**Target transverse speed of sound of GaAgHg2Se4 (I-42m): determination of the share of Se replaced by S**

The share of Se replaced by S is sought at which GaAgHg2Se4 (I-42m) has a transverse speed of sound of 1.614 km/s within 0.009 km/s. Each run is a PET-OMat-S calculation in UPET. Runs can be performed at 0, 25, 50, 75 and 100 % and at no other setting.

The search begins at 75 %, giving 1.674 km/s. The result exceeds the target, and one run cannot show the way, so a run at 100 % follows. It yields 1.725 km/s. By a straight line through the last two results, the target lies at about 46 %. Run at the nearest setting, 50 %: 1.620 km/s. The target 1.614 km/s is met within the tolerance, which ends the search after three runs.